We want to find the strain along [0001] under uniaxial stress at which La2SeO2 (P-3m1) has a minimum direct gap of 3.789 eV, give or take 0.009 eV. To find it, we run HSE06@PBE calculations in GPAW 26.7.0. For the geometry, we relied on structures that had already been relaxed with PBEsol. The available settings are limited to 0, +0.75, +1.5 and +2.25 %.

The first calculation is done at 0 %. It comes out at 3.971 eV.

The first run already used a setting at one end of the range, and its result came out too high. That leaves only the settings on one side, so the next run uses +1.5 %, which gives 3.847 eV.

Drawing a straight line through the last two results, we expect the target near +2.20 %. We take the closest available setting, +2.25 %, and get 3.784 eV.

This is close enough to the target, and no further runs are needed.